I want to find which of 12 crystals that contain arsenic has a minimum direct gap of 1.632 eV, within 0.080 eV. I calculate the minimum direct gap one candidate at a time with LDA in PySCF 2.15.1. Before these calculations I relaxed the structures with PBE.

Each candidate is listed with its mean atomic mass, known beforehand.

| candidate | structure | mean atomic mass (u) |
|---|---|---|
| PbAs2S4 | Pnma | 69 |
| Ga5InAs3P3 | P3m1 | 65 |
| Al5AsP4 | R3m | 33 |
| BAs | zinc blende | 43 |
| Al3GaSbAs2P | Amm2 | 57 |
| Al2InAs3 | Cmc2_1 | 66 |
| AlAs | zinc blende | 51 |
| AlGa2As3 | P3m1 | 65 |
| AlInAs2 | R3m | 73 |
| AlIn2As2P | Cm | 73 |
| K2Sn2SbAs | P3m1 | 85 |
| TaAsO4 | Cmmm | 53 |

The choice is guided by earlier results for crystals that contain arsenic, where a higher mean atomic mass has mostly come with a smaller minimum direct gap.

The first candidate is Al5AsP4, and its minimum direct gap comes out as 2.183 eV.

The result is too high. Next is AlAs, whose mean atomic mass is higher at 51 u, and it gives 1.669 eV.

This crystal meets the target within the tolerance, and I stopped after two runs.